To identify which of 10 crystals of space group R3m has an effective hole mass of 1.512 mₑ within 0.060 mₑ, we calculate the candidates one at a time with PBE in CP2K 2026.2.

We collect the band gap of the candidates, taken from earlier calculations, in the following table.

```
candidate,band gap (eV)
ZrSi4C5,0.721
GaInP2,0.466
Al5Sb2As3,0.498
BaTiO3,2.581
Li2ZrAlBO6,3.063
KBrO3,3.838
Zn3Cd2SeS4,0.679
ZnPbTeSe,0.835
AgSbS2,0.382
MgZn4S5,2.105
```

We rely on earlier results for crystals of space group R3m, in which a larger band gap mostly accompanies a larger effective hole mass, to select among the candidates. We start with GaInP2, whose effective hole mass comes out at 0.126 mₑ. This is too low, so we turn to a crystal with a larger band gap: Li2ZrAlBO6, with 3.063 eV, gives 1.778 mₑ. The last two results place the target at a band gap of about 2.645 eV on a straight line. Nearest among the remaining crystals is BaTiO3 (2.581 eV), which gave 1.551 mₑ. This crystal is the one sought, and the search ends.